Target for Ge (P6_3/mmc): strain normal to the plane of 1.9 %, tolerance 0.2 %. The setting varied is biaxial strain in the (10-10) plane. Calculations use PET-MAD-S 1.6 in UPET. The available settings are -3, -1.5, +1.5 and +3 %, and no others can be run.

The starting run, at +1.5 %, yields -0.8 %. Current result: too low. Because a crystal that is stretched in a plane usually gets thinner across it, -3 % is the setting to try next. The run gives 1.9 %. That meets the target of 1.9 % within tolerance. Search closed after two runs.